Screening crystals that contain iron for a given density of states near the Fermi level

Which of 13 crystals that contain iron has a density of states near the Fermi level of 0.817 states/eV per atom, within 0.030 states/eV per atom? The density of states near the Fermi level is calculated with PBE in VASP, one candidate at a time.

Previously calculated mean nearest-neighbour distance per candidate:

| candidate | structure | mean nearest-neighbour distance (Å) |
|---|---|---|
| FeNiPt2 | Pmmm | 2.664 |
| FePt | R-3m | 2.694 |
| Al3FeNi3Ag | P4mm | 2.494 |
| MnFe4Ni3Pt2 | P4mm | 2.564 |
| Ba2NbFeO6 | P4/mmm | 2.163 |
| BaSrFeBiSe6 | F-43m | 2.728 |
| LaZrFe4Si4 | C2/m | 2.397 |
| La2MnFeO6 | P4/mmm | 2.091 |
| FeCo3B4 | Pm | 1.961 |
| Ti3FeSi4 | R3 | 2.470 |
| Fe2NiRh | P4/mmm | 2.522 |
| AlFe3C | Pm-3m | 2.032 |
| Ca2NbFeO6 | Amm2 | 2.047 |

For crystals that contain iron, a larger mean nearest-neighbour distance has mostly gone with a higher density of states near the Fermi level in earlier results. This guides the choice here.

Began with Ti3FeSi4 and got 0.665 states/eV per atom. Result below target. Next candidate FeNiPt2, whose mean nearest-neighbour distance of 2.664 Å is larger. It gives 1.056 states/eV per atom. Linear estimate from the last two results: target near a mean nearest-neighbour distance of 2.545 Å. Closest remaining candidate is MnFe4Ni3Pt2 (2.564 Å). Result: 0.800 states/eV per atom. This crystal meets the target of 0.817 states/eV per atom. Search ended after three runs.